# Biaxial strain in the (001) plane and the strain normal to the plane of FeNi2MoP2 (Amm2)

This section records a search for the biaxial strain in the (001) plane at which the strain normal to the plane of FeNi2MoP2 (Amm2) equals 0.94 % to within 0.20 %. All runs used PBEsol in VASP 6.6.1. Only the settings -2, -1, +1 and +2 % are open to calculation here.

At -2 %, the first run gives 2.09 %. So far the value is too high. Since a crystal that is stretched in a plane usually gets thinner across it, I moved to -1 %, which gives 1.01 %. I accepted this value, since it lies within the tolerance, and made no further runs.